Finding the pressure that gives CuAg2Sn (P3m1) a target density

For CuAg2Sn (P3m1), find the pressure that gives a density of 9.90 g/cm³, within 0.08 g/cm³. Method PET-MAD-S 1.6, program UPET 0.3.1. Settings other than 0, 5, 10 and 20 GPa cannot be run.

Beginning at 0 GPa: 9.15 g/cm³.
The value is too low. Since pressure raises the density, the next setting is 10 GPa, which gives 10.05 g/cm³.
Between 0 GPa and 10 GPa the target is crossed. Next 5 GPa, giving 9.65 g/cm³.
No setting meets the target. The target of 9.90 g/cm³ lies between the results for 5 GPa and 10 GPa, but neither is within tolerance. Closest is 10 GPa, with 10.05 g/cm³. A straight line between the two results reaches the target at about 8.1 GPa.